**Tuning the volume per atom of GaP (zinc blende) by pressure**

The aim is to find the pressure that gives GaP (zinc blende) a volume per atom of 20.219 Å³, to within 0.040 Å³. Runs with r2SCAN in GPAW 26.7.0 settle the question. Runs are available only at the following settings: 0, 0.5, 1 and 2 GPa.

The first run, at 0 GPa, gives 20.563 Å³.

Going to 1 GPa is the natural next step, because the value is too high and pressure lowers the volume per atom. The run at 1 GPa gives 20.340 Å³.

The last two runs, joined by a straight line, give an estimate of about 1.54 GPa. The next run therefore goes to 2 GPa, the nearest available setting, giving 20.132 Å³.

Here the search runs out of settings. The result for 1 GPa and the result for 2 GPa sit on either side of 20.219 Å³, but neither is within the tolerance. Of the two, 2 GPa comes closest with 20.132 Å³. Joining the two results with a straight line reaches 20.219 Å³ near 1.58 GPa.

Each run described above appears in the table below, in the order in which it was carried out.

| pressure (GPa) | volume per atom (Å³) |
|---|---|
| 0 | 20.563 |
| 1 | 20.340 |
| 2 | 20.132 |